Finding the share of In replaced by Ga that gives In4SbP3 (P-43m) the wanted density

The goal is a density of 4.91 g/cm³ for In4SbP3 (P-43m), within 0.02 g/cm³. We change the share of In replaced by Ga and calculate the density with LDA, using VASP. Only the settings 0, 25, 50, 75 and 100 % can be used for the runs.

At 100 %, the first run gives 4.76 g/cm³. Our first run took an end setting. The value came out too low. So we can only move in one direction. We try 50 % and get 5.03 g/cm³. We draw a straight line through the last two results. It meets the target at about 72 %. We run at 75 %, the closest setting we have, and get 4.91 g/cm³. This lies within the tolerance. The search took three runs.